**Adjusting biaxial strain in the (0001) plane to obtain a given mean nearest-neighbour distance for Bi2Sb4Te9 (P-3m1)**

The question taken up next concerns Bi2Sb4Te9 (P-3m1): which biaxial strain in the (0001) plane gives it a mean nearest-neighbour distance of 3.0219 Å, to within 0.0020 Å? It is settled by calculations with PET-MAD-S 1.6+D3(BJ) in UPET 0.3.1. Calculations are available at -4.5, -3, -1.5 and 0 % and at no other settings.

At 0 %, the starting point, the result is 3.0491 Å.

The value so far is too high. Since stretching a crystal usually moves its atoms apart, the next setting is -3 %, which gives 3.0223 Å. This lies within the tolerance of the target, and the search ends after two runs.